The formation energy of crystals of space group P2_1/c and the search for a target value

This section describes a search among 16 crystals of space group P2_1/c for a formation energy of -2.270 eV/atom, allowing 0.100 eV/atom. Candidates are calculated one at a time with MACE-MPA-0 in MACE. As a starting point, earlier calculations supply the mean nearest-neighbour distance of each candidate, summarised below.

| candidate | mean nearest-neighbour distance (Å) |
|---|---|
| RuSbS | 2.4394 |
| CaBiO3 | 2.2069 |
| SnSiO4 | 1.8279 |
| ZrO2 | 2.1102 |
| La2Te2BrCl | 3.1427 |
| CaLa2HfO6 | 2.1731 |
| TaSeN | 2.2283 |
| HfSiO4 | 1.8339 |
| HfO2 | 2.0804 |
| TaNO | 2.0394 |
| TiO2 | 1.9219 |
| HfS2 | 2.5692 |
| ZrSe2 | 2.6921 |
| Ge2O3 | 1.9225 |
| PdBi | 2.8926 |
| HfZn2SnO6 | 2.0457 |

The search is guided by a trend seen in earlier results for crystals of space group P2_1/c, namely that those with a larger mean nearest-neighbour distance mostly also have a higher formation energy.

1. Starting with HfS2, we obtain a formation energy of -1.451 eV/atom.
2. Too high. Following the rule of thumb, we move to a smaller mean nearest-neighbour distance and calculate TaSeN (2.2283 Å), which gives -0.731 eV/atom.
3. With TaSeN the value moves away from the target, which shows that the mean nearest-neighbour distance is not the only factor. We carry on with the search. We are above the target, so a crystal with a smaller mean nearest-neighbour distance comes next. For SnSiO4, with 1.8279 Å, the value is -2.216 eV/atom.

With this value inside the tolerance, the search is complete after three runs, and this crystal is the one sought.